**Search for a chosen elastic constant C12 among crystals of space group P-6m2 that contain arsenic**

An elastic constant C12 of 115.31 GPa, within 4.00 GPa, is sought among 8 crystals of space group P-6m2 that contain arsenic. Candidates are calculated one after another with PBEsol in the unnamed plane-wave code.

The table lists the candidates with their volume per atom. The values come from earlier calculations.

| candidate | volume per atom (Å³) |
|---|---|
| Ba2Ag2AsP | 25.876 |
| RbGe2AsBr2 | 27.214 |
| Ta2AsP | 16.219 |
| BaAs | 34.817 |
| Ni2SbAs | 15.390 |
| RbSn2AsBr2 | 31.119 |
| RbPb2AsBr2 | 32.470 |
| Ce2BeAs2Te | 30.751 |

The search was guided by earlier results for crystals of space group P-6m2 that contain arsenic. In these, the elastic constant C12 is mostly lower where the volume per atom is larger.

The first candidate is RbSn2AsBr2. Its elastic constant C12 is 24.36 GPa. This falls short of the target. Ni2SbAs is chosen next, since its volume per atom of 15.390 Å³ is smaller. The result is 115.71 GPa. The crystal meets the condition. The search took two runs.